We want the pressure that brings the volume per atom of TiTaMo6 (P4/mmm) to 15.43 Å³, allowing 0.03 Å³ either way. Calculations with PET-MAD-S 1.6 in UPET 0.3.1 settle this. Calculations are only available at the following settings: 0, 1.5, 3 and 6 GPa.

At 0 GPa, the first run gives 15.98 Å³. With the value too high at this point, the physics helps: pressure lowers the volume per atom. Following that, the next setting is 1.5 GPa, which gave 15.84 Å³. Drawing a straight line through the last two results puts the target at about 5.9 GPa. We run at 6 GPa, the closest setting available, and get 15.45 Å³. That is inside the tolerance for a target of 15.43 Å³, so we stop after three runs.

All of the runs mentioned above are gathered in the following table, in the order they were made.

| pressure (GPa) | volume per atom (Å³) |
|---|---|
| 0 | 15.98 |
| 1.5 | 15.84 |
| 6 | 15.45 |